The aim is to find the share of Sc replaced by Y at which ScN (rock salt) has a Debye temperature of 627.3 K, to within 10.0 K. Each trial setting is calculated with PBEsol using SIESTA. Runs are available at 0, 25, 50, 75 and 100 % and at no other settings.

At 75 %, the starting point, the calculation yields 674.9 K.

The value lies above the target. One point does not show the direction of change, so we try 100 % next and get 630.8 K. With 630.8 K at 100 %, the target is met, and the search ends after two runs.